Among 14 point defects in crystals that contain oxygen, we looked for a crystal whose change in volume per atom came to 2.9 %, to within 0.3 %, running r2SCAN+D3(BJ)-ATM in the unnamed plane-wave code for one candidate at a time. Here is the distance to the site's neighbours for each candidate, as known from earlier calculations.

```
candidate	crystal structure	defect	mean distance to neighbours (Å)
Mg2GeO4	spinel	In-doped, cell of 56 atoms	2.03
Sc2Ge2O7	C2/m	In-doped, cell of 33 atoms	2.01
MgSb2O6	P4_2/mnm	F-doped, cell of 36 atoms	2.15
BiVO4	I4_1/amd	S-doped, cell of 36 atoms	2.10
In2Si2O7	C2/m	Br-doped, cell of 44 atoms	2.25
CdSnO3	R-3	Al-doped, cell of 40 atoms	2.05
ZnO	R3m	25% N	1.96
Sr2Cu3O5	Cmmm	N-doped, cell of 40 atoms	1.88
ZrO2	P2_1/c	25% Lu	2.23
Mg5ZnO6	Amm2	Na-doped, cell of 48 atoms	2.20
InAgO2	R-3m	Ga-doped, cell of 28 atoms	2.01
TiO2	Pnma	As-doped, cell of 24 atoms	2.48
LiNbO3	R-3	Sn-doped, cell of 40 atoms	2.07
KNbO3	Amm2	Zr-doped, cell of 40 atoms	2.09
```

Earlier work on point defects in crystals that contain oxygen had shown that a larger distance to the site's neighbours mostly meant a larger change in volume per atom, so we chose accordingly.

The first candidate was Na-doped Mg5ZnO6, and its change in volume per atom came out as 0.7 %. The value was too low. Next came Br-doped In2Si2O7, a crystal with a larger distance to the site's neighbours (2.25 Å), and it gave 4.4 %. Joining the last two results with a straight line, we put the target at a distance to the site's neighbours of roughly 2.23 Å. We took ZrO2 with 25% Lu, the closest one left at 2.23 Å, and got 3.0 %. This was the crystal we wanted, so we stopped there.